The task for Sn2SeS3 (Cm) is to find the share of S replaced by Te that brings its lattice parameter b to 3.834 Å, within 0.020 Å, using PBE+D3(BJ) calculations in VASP 6.6.1. Of all possible settings, only 0, 33.3, 66.7 and 100 % can be used in a run.

Run 1, at 0 %, comes out at 3.712 Å. Since the opening run already used the extreme setting and fell short, the search can only move one way from here. Running 66.7 % next: 3.989 Å. From the last two runs, a linear estimate gives roughly 29 %. The closest setting that can be run is 33.3 %, and it yields 3.842 Å. Close enough to 3.834 Å. Done after three runs.

The table below collects every run so far, in order of execution.

\begin{tabular}{lr}
\hline
share replaced (\%) & b (Å) \\
\hline
0 & 3.712 \\
66.7 & 3.989 \\
33.3 & 3.842 \\
\hline
\end{tabular}